Among 12 crystals of space group P3m1 that contain carbon, we look for one whose elastic constant C44 comes to 28.9 GPa, allowing 7.0 GPa either way. We calculate the elastic constant C44 with PET-OMat-S in UPET, one crystal at a time.

Earlier calculations give us the formation energy of every candidate. These values are collected in the following table.

```
candidate   formation energy (eV/atom)
NbSi3C4                         −0.041
TaMo2CN2                        −0.548
TiGeSnC                          0.440
Nb2Cr2SiC3                      −0.200
Ta2W3CN4                        −0.565
TaCr3CN3                        −0.481
VWC2                             0.260
Si6Ge7Pb2C                       0.316
Si3PbC4                          0.370
HfCrWC3                         −0.216
HfNb2CN2                        −1.049
Si7GeC8                         −0.174
```

When we choose among the candidates, a pattern from earlier results helps. In crystals of space group P3m1 that contain carbon, those with a higher formation energy mostly have a lower elastic constant C44.

Our first choice is NbSi3C4, and the calculation gives 58.9 GPa.

Since the value exceeds the target, the next candidate should have a higher formation energy. The calculation for VWC2, whose formation energy is 0.260 eV/atom, gives 38.4 GPa.

A straight line through the last two results puts the target at a formation energy of about 0.399 eV/atom. Of the candidates left, Si3PbC4 comes nearest, with 0.370 eV/atom, and it gives 99.9 GPa.

Here the rule of thumb fails: Si3PbC4 takes us away from the target. The formation energy is a useful guide, but not the only thing that counts. We go on to the next step. Since the value exceeds the target, the next candidate should have a higher formation energy. The calculation for TiGeSnC, whose formation energy is 0.440 eV/atom, gives 25.6 GPa.

This matches the target of 28.9 GPa, so this crystal is the one we were looking for. The search took four runs.